This experiment determines, with PET-OMat-S in UPET 0.3.1, the biaxial strain in the (001) plane at which Zn3HgTe2Se2 (Pmm2) has a volume per atom within 0.02 Å³ of 28.12 Å³. Calculations can be carried out at the following settings only: -1, -0.5, 0, +0.5 and +1 %.

At 0 % the first result is 28.24 Å³. At this stage the result is too high, and stretching a crystal usually gives it more volume. Setting -0.5 % is therefore run next. It gives 28.13 Å³. This is within the tolerance, and the search ends.